The aim was to find the biaxial strain in the (001) plane at which the volume per atom of WMoN2 (Pmm2) came to 10.116 Å³, within 0.020 Å³. The runs used PET-OMAD-S in UPET 0.3.1. Only a fixed set of settings was available for the simulations: 0, +1, +2 and +3 %.

The initial run was made at 0 % and gave 9.996 Å³. The value so far was too low. Since stretching a crystal usually gives it more volume, the next run used +1 %, which gave 10.107 Å³. This matched 10.116 Å³ closely enough, and the search was complete.